At which biaxial strain in the (0001) plane does the birefringence of SiC (P6_3mc) reach 0.105, within 0.002? We answer this with PBE calculations in VASP. Only the settings -3, -2, -1 and 0 % are available, so the search is limited to these values.

The first run, at 0 %, gives 0.055. The value from the first run, made at the extreme setting, is too low. With only one direction left, we take -2 % next. The result is 0.089. A straight line through the last two runs reaches the target at about -2.9 %. The nearest available setting is -3 %, which gives 0.104. This is within the tolerance, so the search ends here.

For reference, here are all the runs from this search, in the order they were carried out:

| strain (%) | birefringence, extraordinary less ordinary index |
|---|---|
| 0 | 0.055 |
| -2 | 0.089 |
| -3 | 0.104 |